This entry documents a search for the thickness of a film with (10-10) faces at which GaP (wurtzite) attains an ionisation energy of 5.21 eV (tolerance 0.01 eV), using PBE+D3(BJ) in VASP 6.6.1. Prior to these calculations, all structures had been relaxed using PBE. The search is restricted to the computed settings, namely 6.7, 10.1, 13.5 and 16.8 Å.

A first calculation at 10.1 Å gives 5.25 eV.
Being too high, the result calls for a second run. With no direction known from one run, 16.8 Å is chosen, giving 5.21 eV.
The result is close enough to 5.21 eV, so no further runs are needed. The search took two runs.